Using the unnamed code with r2SCAN, we searched for the biaxial strain in the (111) plane that brought the density of Cu3AsS4 (P-43m) to 4.441 g/cm³, within a tolerance of 0.008 g/cm³. Only the settings 0, +1, +2 and +3 % were available for the calculations.

We started at 0 % and obtained 4.497 g/cm³. It is known that stretching a crystal usually lowers its density. As the current value was too high, +2 % was tried next and yielded 4.387 g/cm³.

A linear estimate from the last two runs placed the target near +1.0 %. The run at +1 %, the closest available setting, yielded 4.440 g/cm³. The target of 4.441 g/cm³ was thus met within the tolerance, and no further runs were made.